There are 10 crystals of space group Cc to choose from, and the target is a Debye temperature of 366.29 K, within 10.00 K. Each candidate gets its own SevenNet-l3i5 calculation in SevenNet.

For every candidate, the mean atomic mass is known in advance, as follows.

\begin{tabular}{lr}
\hline
candidate & mean atomic mass (u) \\
\hline
Si2CSO & 23.25 \\
NbBiO5 & 54.55 \\
SiCO4 & 17.35 \\
GaCuSeS & 61.08 \\
HfSiN2O & 50.12 \\
ZrSiN2O & 32.66 \\
NbAsO5 & 35.40 \\
LaScBe2O5 & 31.32 \\
SiGeAs2O & 53.31 \\
Mg2SiGeO6 & 24.53 \\
\hline
\end{tabular}

Earlier results for crystals of space group Cc show that those with a higher mean atomic mass mostly have a lower Debye temperature, which helps guide the choice.

A calculation for SiCO4 opens the search and yields 621.51 K. Above the target, then. Next in line is HfSiN2O, chosen for its higher mean atomic mass of 50.12 u, and it gives 406.56 K. The last two points suggest, along a straight line, a mean atomic mass near 56.26 u. Among those left, NbBiO5 is closest at 54.55 u, and its result is 368.09 K. This is the crystal the search was looking for, found after three runs.